## YSc2Al2N5 (R3m): biaxial strain in the (0001) plane required for a given minimum direct gap

Calculations with LAK in VASP are used to find the biaxial strain in the (0001) plane at which the minimum direct gap of YSc2Al2N5 (R3m) equals 1.61 eV to within 0.02 eV. Relaxation of the structures had been done separately with r2SCAN. Runs can only be made at the following settings: -3, -2, -1 and 0 %.

The initial calculation is made at 0 % and returns 1.73 eV. With -1 %, the next run gives 1.62 eV. This follows from the first run, which used the outermost setting and returned a value that was too high, so only one side of the range was left to search. The search ends here, since the result is close enough to the target. Total: two runs.